### Selecting from crystals that contain cobalt by Fermi velocity

This section describes a search among 10 crystals that contain cobalt for a Fermi velocity of 7.591 ×10⁵ m/s, within a tolerance of 0.030 ×10⁵ m/s. Each candidate was calculated in turn with LDA as implemented in Elk. All structures were taken from an earlier relaxation with r2SCAN.

The following table gives the known mean atomic mass of each candidate.

| candidate | mean atomic mass (u) |
|---|---|
| CoAu3 (Cu3Au type) | 162.5 |
| AlCoCuW (P4mm) | 83.3 |
| TiAl2Co (P4/mmm) | 40.2 |
| CoSi2 (fluorite) | 38.4 |
| TaAlCoCu (Pmm2) | 82.6 |
| TiAlCoCu (Pmm2) | 49.3 |
| NbCo2Ir (P4/mmm) | 100.7 |
| TaCo2Ir (P4/mmm) | 122.8 |
| HfAlCoCu (Pmm2) | 82.0 |
| TiCo2Ir (P4/mmm) | 89.5 |

The choice is guided by earlier results for crystals that contain cobalt: those with a higher mean atomic mass mostly have a lower Fermi velocity.

For the first candidate, CoAu3, the calculation yields a Fermi velocity of 1.671 ×10⁵ m/s. The result falls short of the target, which points to a crystal with a lower mean atomic mass. For CoSi2, with 38.4 u, the value is 7.582 ×10⁵ m/s. This crystal is the one we were looking for, and the search ends here.